To establish the biaxial strain in the (0001) plane at which the strain normal to the plane of Si5GeSnC5 (R3) equaled 0.5 % to within 0.1 %, a series of MS2 calculations was run in VASP. Only the settings -2, -1, +1 and +2 % were available for the calculations.

The search began at -1 %, which gave 0.2 %. The next step followed from the fact that a crystal that is stretched in a plane usually gets thinner across it. Given that the value so far was too low, -2 % was evaluated and produced 0.5 %. The result was accordingly accepted as matching the target of 0.5 %, and the search was stopped.